For a set of 17 films with (0001) faces, a candidate with a surface energy of 0.8 J/m², within 0.1 J/m², was sought. The calculations were performed with LAMMPS and MEAM, one candidate at a time.

For each candidate, the mean nearest-neighbour distance obtained in earlier calculations is summarized in the table below.

```
candidate       crystal structure    film  mean nearest-neighbour distance (Å)
Pb(0001)                      hcp  17.5 Å                                 3.44
Li(0001)                      hcp   5.0 Å                                 2.93
LiMg2(0001)              P6_3/mmc  15.1 Å                                 3.01
CoCu2(0001)                 P-3m1  19.0 Å                                 2.52
Cu(0001)                      hcp  16.5 Å                                 2.53
CoNi3(0001)              P6_3/mmc   6.0 Å                                 2.46
Al3Ni2(0001)                P-3m1   4.9 Å                                 2.42
Ag(0001)                      hcp  18.8 Å                                 2.86
Fe4CoNi2(0001)               R-3m  17.2 Å                                 2.42
Ir(0001)                      hcp  20.0 Å                                 2.71
TiNi3(0001)              P6_3/mmc   6.2 Å                                 2.50
Fe4Co(0001)                  R-3m  12.3 Å                                 2.42
Pd(0001)                 P6_3/mmc  11.3 Å                                 2.74
Ti(0001)                      hcp   9.2 Å                                 2.90
FeCo2(0001)             CdI2 type   6.2 Å                                 2.51
MnFe2Ni9(0001)              P-3m1  12.1 Å                                 2.48
Al(0001)                      hcp  11.7 Å                                 2.83
```

For films with (0001) faces, earlier results indicate that the surface energy is mostly lower when the mean nearest-neighbour distance is larger. This relation was applied in selecting the candidates.

1. The first candidate was Pd(0001), for which a surface energy of 1.4 J/m² was obtained.
2. The result lay above the target. Accordingly, a candidate with a larger mean nearest-neighbour distance was selected, namely Li(0001) (2.93 Å), which gave 0.4 J/m².
3. Fitting a straight line to the last two results pointed to a mean nearest-neighbour distance of about 2.85 Å. Next was Ag(0001), with 2.86 Å, the nearest available. Result: 0.8 J/m².

Agreement within the tolerance was thereby obtained, and the search among the crystals was ended after three runs.